Searching crystals that contain tin for a set band gap

The task was to find, among 11 crystals that contain tin, one whose band gap was 1.6 eV within 0.1 eV. Candidates were calculated one at a time with MS2 in VASP 6.6.1. All structures had first been relaxed with PBEsol. The mean atomic mass was already known for each candidate and is listed below.

| candidate | mean atomic mass (u) |
|---|---|
| LaPtSn (P-62m) | 150.90 |
| Hf3SnO8 (P-43m) | 65.18 |
| GeSnO4 (P2_1/m) | 42.56 |
| Sn4TeSe2S5 (Cm) | 76.72 |
| SnF2 (P4_12_12) | 52.24 |
| SiGeSn2 (Pmm2) | 84.53 |
| BaSr2Sn4PbO12 (P4/mmm) | 59.33 |
| Ba2TiSnO6 (P4/mmm) | 53.72 |
| V3Sn (Pm-3n) | 67.88 |
| ZrSnPb2O6 (P4/mmm) | 72.03 |
| SnS (Pnma) | 75.38 |

For crystals that contain tin, a higher mean atomic mass had mostly come with a smaller band gap in earlier results, so the search followed that trend.

For the first candidate, LaPtSn, the band gap came out as 0.0 eV. To bring the value up, we picked SiGeSn2, with a lower mean atomic mass of 84.53 u, and obtained 0.0 eV. Too low: the next choice was SnF2, whose mean atomic mass was lower at 52.24 u. The result was 3.1 eV. A linear estimate from the last two results gave a mean atomic mass of about 67.86 u. The closest remaining candidate was V3Sn (67.88 u), which gave 0.0 eV. A straight line through the last two results put the target at a mean atomic mass of about 59.81 u. Of those left, BaSr2Sn4PbO12 came nearest, at 59.33 u, and gave 1.7 eV. This was the crystal being looked for, and the search ended there.